Share of Ag replaced by In required for a target distance to the site's neighbours in Ag (hcp)

For Ag (hcp), the share of Ag replaced by In is sought at which the distance to the site's neighbours equals 2.9523 Å to within 0.0050 Å. The runs are done with PBE in Quantum ESPRESSO. The available settings are limited to 0, 2.78, 4.17 and 6.25 %.

The search starts at 0 %, which gives 2.9362 Å. With the extreme setting, the first result was too low. The search therefore continued on the one remaining side with 4.17 %, which gave 2.9664 Å. A linear estimate from the last two results puts the target near 2.2 %. The closest setting is 2.78 %, which gives 2.9628 Å. The search ends without a match. The target of 2.9523 Å lies between the results for 0 % and 2.78 %, which are adjacent settings. Neither is within the tolerance. The nearer one is 2.78 %, with 2.9628 Å, and linear interpolation puts the target at about 1.7 %.